At which biaxial strain in the (0001) plane does the minimum direct gap of SiC (P6_3mc) reach 4.305 eV, within 0.005 eV? We answer this with G0W0@PBE calculations in VASP 6.6.1. Before the calculations, each structure was relaxed using PBEsol. Only the settings -2.4, -1.6, -0.8 and 0 % are available for runs.

The first run, at 0 %, gives 4.327 eV. The first result, taken at an end of the range, was too high. This leaves only one direction open. Running with −1.6 % gives 4.274 eV. A straight line through the last two runs reaches the target at about −0.66 %. The nearest available setting is −0.8 %, which gives 4.306 eV. This meets the target of 4.305 eV within the tolerance, and the search stops.

The table gives each of these runs in the order in which they were carried out.

```
strain (%)  minimum direct gap (eV)
0                             4.327
−1.6                          4.274
−0.8                          4.306
```